We sought the biaxial strain in the (0001) plane at which the minimum direct gap of GaP (wurtzite) reaches 1.030 eV to within 0.030 eV, using PBEsol calculations in VASP 6.6.1. Runs are available at -1.5, -0.75, 0, +0.75 and +1.5 % and at no other settings.

The first calculation, at 0 %, gave 1.293 eV. The result lies above the target. To establish the trend, a second point was calculated at -0.75 %, giving 1.422 eV.

A straight line through the last two points reaches the target at about +1.53 %. The nearest available setting is +1.5 %, which gave 1.041 eV. The result is within the tolerance, and no further runs were needed. In total the search took three runs.